At which pressure does the lattice parameter c of ZrHfNb2Si4 (Pmmm) reach 7.5255 Å, within 0.0040 Å? This is determined here through PET-OMat-S calculations in UPET. Only the settings 0, 3, 6 and 9 GPa are accessible to the calculations.

The first run, at 0 GPa, gives 7.6103 Å. At this stage the result is too high. It is known that pressure usually shortens the lattice parameters. The search therefore moves to 6 GPa, where the value is 7.5535 Å. From the last two runs, a linear estimate puts the target at approximately 9.0 GPa. The nearest setting that can be used is 9 GPa, which gives 7.5271 Å. With this result inside the tolerance, the search stops.